**Adjusting the strain along [001] under uniaxial stress to set the transverse strain of KLaSn2O6 (P4/mmm)**

The aim here is to find the strain along [001] under uniaxial stress at which KLaSn2O6 (P4/mmm) has a transverse strain of 0.24 %, to within 0.05 %, using PBEsol in Quantum ESPRESSO. We can run calculations at -2, -1, +1 and +2 %, and at no other settings.

A first calculation at +2 % yields -0.48 %.
So far the value is too low. Since a crystal that is stretched in one direction usually shrinks across it, the next run moves to the side that this points to, with -1 %, and gives 0.25 %.
This is close enough to the target of 0.24 %, within the tolerance, and the search ends after two runs.
An interpolation between the runs places the exact value of 0.24 % at roughly -0.96 %.